## Finding a crystal with a given ionisation energy among films with (110) faces

Calculations with HSE06@PBE in GPAW are used to search 13 films with (110) faces. The target is an ionisation energy of 5.83 eV, with a tolerance of 0.10 eV. One candidate is calculated at a time. The geometries were not relaxed with the same method. They had been relaxed with r2SCAN in advance.

Earlier calculations give the band gap for every candidate. The following table lists them.

```
candidate,crystal structure,film,band gap (eV)
CdGeP2(110),I-42d,8.1 Å,1.595
MgSnAs2(110),I-42d,8.6 Å,1.487
K2NaAlF6(110),Fm-3m,8.6 Å,7.417
Na2PtH6(110),Fm-3m,5.1 Å,5.147
ZnSiP2(110),I-42d,5.7 Å,0.906
MgPb2Te2Se(110),I4mm,6.3 Å,1.109
Sr2SeS(110),P4/mmm,9.3 Å,3.484
Cs2SnCl6(110),Fm-3m,7.3 Å,4.325
SiO2(110),C222_1,13.1 Å,3.990
BeS(110),zinc blende,10.3 Å,3.947
ZnO(110),P4_2/mnm,17.6 Å,2.626
SnS2(110),I-42d,9.7 Å,2.674
AgInTe2(110),I-42d,4.5 Å,2.370
```

Among films with (110) faces, a larger band gap mostly goes with a higher ionisation energy. We use this to guide the search.

The starting candidate is MgSnAs2(110). The value obtained is 5.54 eV. The value is too low. A larger band gap is called for, so CdGeP2(110) comes next (1.595 eV). The result is 5.80 eV. This is the crystal we were looking for.